PET-OMat-S calculations with UPET locate the biaxial strain in the (111) plane giving MnCo (CsCl type) an in-plane stress of -6.264 GPa (tolerance 1.000 GPa). Calculations are available only at -3, -1.5, +1.5 and +3 %.

At +1.5 %, the result is 5.149 GPa.

With the value too high, the next step follows from physics: more stretching needs more tensile stress. Hence -1.5 %, giving -5.819 GPa. This is within tolerance, and the search ends.